The aim of this series of runs is to find the biaxial strain in the (10-10) plane at which the mean nearest-neighbour distance of GaInN2 (P3m1) reaches 2.0024 Å, within 0.0005 Å. Each run is a PET-MAD-S 1.6 calculation in UPET 0.3.1. Runs can be carried out at 0, +0.5, +1 and +1.5 % and at no other settings.

The search begins at 0 %, where the result is 1.9955 Å.

The value so far was too low, and since stretching a crystal usually moves its atoms apart, the search moved to +1 %, which gave 2.0023 Å.

The result falls within the tolerance around the target 2.0024 Å, which ended the search after two runs.